Suppose we need the mean nearest-neighbour distance of SrPd2Sb2 (I4/mmm) to be 2.8293 Å, within 0.0007 Å. We find the biaxial strain in the (001) plane that achieves this by calculating with PBEsol in VASP 6.6.1 at one setting after another. Only a fixed set of settings is available for the runs, namely -0.75, 0, +0.75 and +1.5 %.

To start, we try +1.5 %, which gives 2.8324 Å. The result so far is too high. Since stretching a crystal usually moves its atoms apart, the next setting should lie on the side that corrects this, so we ran 0 %, which gave 2.8255 Å. A linear estimate from the last two runs puts the target at roughly +0.83 %. The nearest setting available is +0.75 %, and the run there yields 2.8290 Å. The value is within the tolerance, which completes the search after three runs.